The question was which of these 13 films that contain strontium has an ionisation energy of 7.761 eV, give or take 0.200 eV. I ran the candidates one by one with PBEsol in Quantum ESPRESSO. From earlier calculations, the candidates have the following band gaps.

```
candidate        crystal structure    film  band gap (eV)
Sr3GaN3(0001)               P6_3/m  10.7 Å           0.71
Sr2CN2Cl2(100)                C2/m   9.5 Å           3.50
SrCl2(111)                fluorite  16.0 Å           5.25
SrSO3(010)                  P2_1/m  10.5 Å           3.86
SrMg2Bi2(11-20)              P-3m1   7.2 Å           0.45
Sr3AlN3(0001)               P6_3/m  10.7 Å           0.60
SrZnNF(100)                 P4/nmm   7.3 Å           1.05
SrNiO3(10-10)               P6_3mc   4.6 Å           0.97
SrCaSi(001)                   Pnma  18.0 Å           0.31
SrF2(111)                 fluorite   9.9 Å           6.47
SrMgO2(001)                   Pnma  16.3 Å           2.86
SrCdSbF(100)                P4/nmm   6.6 Å           0.15
SrTe(110)                rock salt   9.4 Å           1.61
```

Earlier results help here. For films that contain strontium, those with a larger band gap mostly show a higher ionisation energy. So the band gap guides the search. I started with SrMg2Bi2(11-20), which gave 4.165 eV. That is too low, so I picked a crystal with a larger band gap: SrCl2(111), at 5.25 eV. It gave 7.216 eV. A linear estimate from the last two results points to a band gap near 6.11 eV. The closest remaining candidate is SrF2(111) (6.47 eV). The result was 7.741 eV. This one fits, so I stopped here.